**Finding the biaxial strain in the (001) plane that gives Si2Ge4SnPb (I-4) a target strain normal to the plane**

This search looks for the biaxial strain in the (001) plane that brings the strain normal to the plane of Si2Ge4SnPb (I-4) to 1.8 %, to within 0.2 %, using PBEsol calculations in VASP. Runs are available only at the following settings: -2, -1, +1 and +2 %.

At +1 %, the first run yields -0.9 %. It is known that a crystal that is stretched in a plane usually gets thinner across it. As the value so far is too low, -2 % is the appropriate next setting. It yields 1.8 %. The result matches the target 1.8 % within the tolerance, so no further runs are needed.